For HfNiSi (half-Heusler), we search for the pressure that brings the mean nearest-neighbour distance to 2.493 Å, allowing a deviation of 0.002 Å. All runs use PBE in Quantum ESPRESSO. Only the following settings are available for runs: 0, 2, 4 and 8 GPa.

The first run, at 0 GPa, gives 2.513 Å. At this stage the value is too high. Physics helps with the next step: pressure usually brings the atoms closer together. We therefore choose 4 GPa, which gives 2.492 Å. This meets the target: at 4 GPa the value is 2.492 Å, after two runs. Between the runs, interpolation puts the exact target of 2.493 Å at about 3.81 GPa.